### Finding a target minimum direct gap among crystals that contain gallium

The aim was to find, among 9 crystals that contain gallium, one whose minimum direct gap is 2.330 eV to within 0.040 eV. I used r2SCAN+D4 in VASP and calculated one candidate at a time. The crystal structures come from an earlier relaxation with r2SCAN+D3(BJ).

For all candidates, the mean atomic mass was known beforehand. It is listed here.

| candidate | mean atomic mass (u) |
|---|---|
| GaInSe2 (P3m1) | 85.62 |
| Ga5In3Se6S2 (P3m1) | 76.94 |
| GaSe (R3m) | 74.35 |
| GaSb3Te2SeS3 (Cm) | 86.54 |
| GaSe (P6_3mc) | 74.35 |
| GaInO3 (Cmc2_1) | 46.51 |
| Ga6Se5S (Cm) | 70.44 |
| GaIn3Te2Se2 (P3m1) | 103.42 |
| GaInTeSe (R3m) | 97.78 |

I relied on a trend seen in earlier results for crystals that contain gallium: where the mean atomic mass is higher, the minimum direct gap mostly falls. The first candidate is GaInSe2, and its minimum direct gap comes out as 0.888 eV. The result lies below the target, so the next candidate was GaInO3, with a lower mean atomic mass of 46.51 u. Its result is 2.305 eV. The candidate GaInO3 gives 2.305 eV and meets the target of 2.330 eV, after two runs.